We want to find the biaxial strain in the (0001) plane at which SiC (R3m) has a band gap of 1.716 eV, allowing 0.010 eV either way. Each run is a calculation with PBE in Quantum ESPRESSO. Runs are available at 0, +1.2, +2.4 and +3.6 % and at no other settings.

The first run, at 0 %, gives 1.867 eV. The value from the first run, made at the end of the range, is too high. The remaining settings all lie on one side, so +1.2 % comes next. It yields 1.808 eV. The straight line through our last two points crosses the target near +3.1 %. Running at +3.6 %, the closest setting, gives 1.639 eV. Drawing a straight line through the last two results, we expect the target near +2.5 %. We run at +2.4 %, the closest setting we can use, and get 1.721 eV. That result is close enough to 1.716 eV, and we can stop.